Which of 10 crystals of space group P-4m2 has a formation energy of -0.6483 eV/atom, within 0.1000 eV/atom? The formation energy is calculated with PBE in CP2K 2026.2, one candidate at a time.

Below is the volume per atom of each candidate, taken from earlier calculations.

```
candidate   volume per atom (Å³)
Zr2NbSnO8                   11.8
Al2Ga2Sb3P                  27.8
Zr2NbSiO8                   11.0
HfSiGe2                     25.4
Hg2TeS                      32.0
HfSiO4                      10.2
TiSiGe2                     23.9
ZrSiGe2                     25.6
Ge3Sn                       27.0
YNbO4                       11.7
```

Earlier results for crystals of space group P-4m2 show that those with a larger volume per atom mostly have a higher formation energy. This trend guided the choice of candidates. First, TiSiGe2 is calculated: 0.3604 eV/atom. The target lies below this value, so YNbO4, at a smaller volume per atom of 11.7 Å³, is calculated next: -2.9217 eV/atom. With the value too low, the next candidate is Zr2NbSnO8, with a larger volume per atom (11.8 Å³). It yields -2.6071 eV/atom. Over three runs, no crystal with the wanted volume per atom was found. The rule guiding the search, together with the results, puts this value between 11.8 Å³ and 23.9 Å³. None of the untried candidates lies in that interval. TiSiGe2 came closest, at 0.3604 eV/atom.